**Finding the biaxial strain in the (0001) plane at which HfSiC2 (P3m1) reaches a target minimum direct gap**

Which biaxial strain in the (0001) plane gives HfSiC2 (P3m1) a minimum direct gap of 1.786 eV, to within 0.030 eV? This is determined by calculations with TASK in GPAW. The structures used here come from an earlier relaxation with PBEsol. The available settings are -1.6, -0.8, 0, +0.8 and +1.6 %, and runs at any other setting are not possible.

Starting at +1.6 % gives 2.203 eV. Too high at the extreme setting, so the next run moves inward. At 0 % the result is 1.977 eV.

A straight line through the last two runs reaches the target at about -1.35 %. The nearest available setting is -1.6 %, which gives 1.605 eV. From the last two runs, a linear estimate gives roughly -0.82 %. The closest setting that can be used is -0.8 %. It yields 1.789 eV. That meets the target of 1.786 eV. Search complete.